We look for the strain along [100] under uniaxial stress at which the volume per atom of Ni3PtSi3Ge (Pm) equals 13.28 Å³, allowing a tolerance of 0.01 Å³. The answer comes from calculations with SevenNet-l3i5 in SevenNet. For this question, results exist at -3, -1.5, 0, +1.5 and +3 % only.

A first calculation at 0 % yields 13.30 Å³.

Because stretching a crystal usually gives it more volume, a result that is too high tells us which side to search on. The next run uses -1.5 % and gives 13.28 Å³. This is close enough to 13.28 Å³ to stop, after two runs in total.